Using PBEsol in VASP 6.6.1, we look for the biaxial strain in its plane at which BN (single layer) reaches an ionisation energy of 5.91 eV, allowing 0.01 eV either way. The available settings are -1.5, -0.75, 0, +0.75 and +1.5 %, and no others can be run.

At 0 %, the first calculation gives 5.89 eV. That is too low, and from one run we cannot tell which way to go, so the second run is at -1.5 %. It gives 5.83 eV. A straight line through the last two runs reaches the target at about +0.50 %. The nearest available setting is +0.75 %, which gives 5.92 eV. With that, the result is inside the tolerance and no further runs are needed.